### Finding the share of Cd replaced by Hg at which ZnCd2Te3 (Cc) reaches a given transverse speed of sound

At what share of Cd replaced by Hg does the transverse speed of sound of ZnCd2Te3 (Cc) reach 1.594 km/s, to within 0.007 km/s? We answer this with calculations using PET-MAD-S 1.6 in UPET 0.3.1. Runs are available only at 25, 50, 75 and 100 %, and no intermediate settings may be used.

Starting at 25 %, we find 1.647 km/s. The value from the first run, made at an extreme setting, is too high. Because no setting lies further out on that side, the search must turn toward the others, and the next run, with 75 %, gives 1.554 km/s. A linear estimate from the last two points puts the target at roughly 53 %, so the next run is at 50 %, the nearest setting we can use. It yields 1.598 km/s. This falls within the tolerance, and with it the search ends after three runs in all.